### Matching a target band gap within crystals of three elements

We screened 11 crystals of three elements for a band gap of 2.7 eV, within 0.3 eV, by calculating one candidate at a time with DD-r2SCANH in VASP. The calculations were carried out on structures relaxed with r2SCAN.

For all candidates, the mean atomic mass was available beforehand and is listed below.

| candidate | structure | mean atomic mass (u) |
|---|---|---|
| Al3GaO6 | R3 | 24.67 |
| LiScO2 | P6_3/mmc | 20.97 |
| NaBeSb | P6_3/mmc | 51.25 |
| Ca4As2O | I4/mmm | 46.59 |
| CuScO2 | P6_3/mmc | 35.12 |
| ZnBeS2 | I-42d | 34.63 |
| YBiO3 | P-3m1 | 69.18 |
| Si2GeO6 | C2 | 24.98 |
| TiSi3O8 | Cmmm | 21.68 |
| ScAuO2 | P6_3/mmc | 68.48 |
| GaAuS2 | R-3m | 82.70 |

Previous results on crystals of three elements showed the mean atomic mass and the band gap mostly moving in opposite directions, those with a higher mean atomic mass having a smaller band gap. This guided the search.

First, 1.6 eV was obtained for NaBeSb. The result fell short of the target, so a candidate with a lower mean atomic mass was calculated next. For ZnBeS2, with 34.63 u, the result was 4.6 eV. The last two results, joined by a straight line, pointed to a mean atomic mass of about 45.16 u. Among those left, Ca4As2O was closest at 46.59 u, and it gave 2.2 eV. The value lay below the target, and the search moved to a lower mean atomic mass. The candidate CuScO2, with a mean atomic mass of 35.12 u, gave 4.1 eV. The search terminated after four runs without identifying the wanted crystal. Its mean atomic mass was constrained by the results and the guiding rule to lie between 35.12 u and 46.59 u, yet the untried candidates all lay outside this range. The result closest to it was 2.2 eV, obtained for Ca4As2O.